For SiO2 (rutile), the biaxial strain in the (001) plane is to be found at which the minimum direct gap equals 5.996 eV within 0.010 eV. Runs are made with LDA in the unnamed plane-wave code. Calculations are available only at the settings -1.5, -1, -0.5 and 0 %.

At 0 %, a value of 5.806 eV is obtained. The first run was made at an extreme of the available settings, and the value obtained was too low. Only the settings on one side therefore remain, and -0.5 % is taken next. It gives 5.898 eV. The last two runs, joined by a straight line, put the target at roughly -1.03 %. The run is made at -1 %, the nearest available setting, and gives 5.990 eV. With this result inside the tolerance, the search is complete after three runs.